### Finding the biaxial strain in the (010) plane at which SiO2 (C2/c) reaches a target strain normal to the plane

For SiO2 (C2/c), we look for the biaxial strain in the (010) plane that gives a strain normal to the plane of -0.68 % within 0.07 %. Each run is a calculation with PBE in VASP. Each run must use one of the following settings: -1.6, -0.8, +0.8 and +1.6 %.

The run at +1.6 % serves as a starting point and gives 0.77 %. An initial value above the target, obtained at the limit of the range, left settings on only one side to try. Next was +0.8 %: 0.36 %. From the last two runs, a linear estimate gives about -1.23 %. The next run is made at -1.6 %, the setting closest to it, with the result -0.65 %. Since this is within the tolerance, the search is complete.

The following table records each of the preceding runs, arranged in the order in which they were made.

```
strain (%)  normal strain (%)
1.6                      0.77
0.8                      0.36
-1.6                    -0.65
```